The search concerns MgRuP2 (R3m): which pressure gives a mean nearest-neighbour distance of 2.280 Å, within 0.001 Å? It is carried out with PET-OMAD-S in UPET. The available settings are limited to 0, 1, 2, 3 and 4 GPa.

At 2 GPa, the first result is 2.284 Å. So far the result is too high. It is known that pressure usually brings the atoms closer together. The next setting was therefore 4 GPa, which gave 2.275 Å. A linear estimate from the last two runs puts the target near 2.9 GPa. The closest setting available is 3 GPa, which gives 2.280 Å. With this, the target of 2.280 Å is matched within the tolerance. The search ends here.